We look for the pressure at which LiTa2HO6 (R3) has a minimum direct gap of 3.587 eV, within 0.005 eV. The runs use optB88-vdW in SIESTA 5.4.2. The geometries come from an earlier relaxation with PBE. Only the following settings are available for calculation: 0, 5, 10 and 20 GPa.

Starting at 20 GPa gives 3.668 eV. The first run used a setting at one end of the range, and its value was too high. Only settings on one side remain, so the next run uses 10 GPa. It gives 3.616 eV. The linear estimate from the last two runs is about 4.4 GPa. The next run is at the nearest setting, 5 GPa, and gives 3.585 eV. The deviation from the target 3.587 eV is within the tolerance. The search ends here.